At which strain along [111] under uniaxial stress does the band gap of BaSe (rock salt) reach 2.96 eV, within 0.01 eV? This is answered by calculations with G0W0@PBE in VASP. All calculations start from structures that were relaxed earlier with PBEsol. The possible settings for a run are limited to -3, -2, -1 and 0 %, so the answer has to be found among these values.

Starting at 0 %, the result is 3.07 eV. The value obtained at the extreme setting used first is too high. This leaves only the settings on one side to be examined, beginning with -2 %, for which the calculation gives 3.00 eV. Assuming a straight-line dependence through the last two runs, the target would be met at about -3.1 %. At -3 %, the nearest available setting, the result is 2.96 eV. With this the target of 2.96 eV is met within the tolerance, and the search is complete.